Nb6C5 (C2/m): strain normal to the plane against biaxial strain in the (001) plane

We look for the biaxial strain in the (001) plane at which Nb6C5 (C2/m) has a strain normal to the plane of −1.2 %. A deviation of up to 0.2 % is accepted. Each run is a SevenNet-l3i5 calculation with SevenNet. Runs are only possible at -2.4, -1.2, +1.2 and +2.4 %.

The first run, at −1.2 %, gives 1.1 %.

So far the result is too high. From physics, a crystal that is stretched in a plane usually gets thinner across it. The next setting is chosen on the side this points to. +1.2 % gives −1.1 %. That is close enough to −1.2 %. We stop after two runs.